Calculations with PET-OMat-S in UPET 0.3.1, made for one candidate at a time, are used to identify which of 12 crystals that contain hafnium has a Young's modulus of 99 GPa, within 10 GPa. The following table lists the formation energy of each candidate, known from earlier calculations.

```
candidate   structure  formation energy (eV/atom)
HfCo3            R-3m                     −0.2241
HfTiTa2Si4       Pmmm                     −0.3494
HfCoPtSi2        Cmme                     −0.7613
Hf4CN3           C2/m                     −1.6485
Hf4Nb2C3N3         Pm                     −1.2856
Hf3TiZnAu          Cm                     −0.2989
ZrHfTi2Si4        P-1                     −0.8007
Hf3TiNb2N6      P-3m1                     −1.5317
Hf2AgSb3        P-4m2                     −0.3075
HfTa3Si4         Pmm2                     −0.3017
ZrHf2TiN4      I4/mmm                     −1.7837
ZrHfN              Pm                     −1.3050
```

Guided by earlier results for crystals that contain hafnium, in which a higher formation energy mostly came with a lower Young's modulus, the search picks its candidates accordingly.

For the first candidate, ZrHfN, the Young's modulus comes out as 260 GPa.

Too high a result leads to Hf2AgSb3, a candidate with a higher formation energy (−0.3075 eV/atom). The calculation gives 94 GPa.

This crystal is therefore the one sought, and the search ends.